At which pressure does the lattice parameter c of Si3Ge2PbC2 (P3m1) come to 14.9163 Å, within 0.0200 Å? This is determined with GFN1-xTB in tblite. Calculations are available for 0, 2, 4 and 6 GPa only.

A first run at 0 GPa gives 15.0755 Å. The result is too high, and pressure usually shortens the lattice parameters. The next setting is therefore 4 GPa, for which 14.8084 Å is obtained. Linear estimation from the last two results gives about 2.4 GPa. At 2 GPa, the nearest setting available, 14.9234 Å is obtained. The target of 14.9163 Å is met at 2 GPa, with 14.9234 Å, after three runs.